The task: among 9 palladium-doped crystals, find one with a maximum gap near the Fermi level of 1.51 eV, within 0.04 eV. Each candidate is calculated in turn with PBE in VASP. From earlier calculations, we already have the change in volume per atom for each candidate:

| candidate | crystal structure | defect | change in volume (%) |
|---|---|---|---|
| Li2HfWO6 | R3 | Pd-doped, cell of 40 atoms | 2.3 |
| ZrO2 | Pnma | Pd-doped, cell of 24 atoms | −3.9 |
| HfTiO4 | Pmma | Pd-doped, cell of 24 atoms | 0.8 |
| RbKPt4Se6 | R3m | Pd-doped, cell of 24 atoms | −0.1 |
| SiGeO4 | Cmmm | Pd-doped, cell of 24 atoms | 1.6 |
| Zr3HfO8 | Immm | Pd-doped, cell of 24 atoms | −1.8 |
| HfO2 | I4_1/amd | Pd-doped, cell of 30 atoms | −1.1 |
| SnO2 | I4_1/amd | Pd-doped, cell of 30 atoms | −1.2 |
| TiO2 | Pnma | Pd-doped, cell of 24 atoms | −4.4 |

For palladium-doped crystals, earlier results help. When the change in volume per atom is larger, the maximum gap near the Fermi level is mostly smaller. The choice follows this trend.

Candidate one is Pd-doped Li2HfWO6. Its calculated maximum gap near the Fermi level is 0.60 eV. Too low. We move to a smaller change in volume per atom and pick Pd-doped SnO2 (−1.2 %). The result is 1.14 eV. By a straight line through the last two points, the target needs a change in volume per atom near −3.6 %. Pd-doped ZrO2 is closest, at −3.9 %, and gives 1.72 eV. That is too high. So a crystal with a larger change in volume per atom comes next: Pd-doped Zr3HfO8, whose change in volume per atom is −1.8 %. It gives 1.54 eV. That is close enough to 1.51 eV. The search ends after four runs.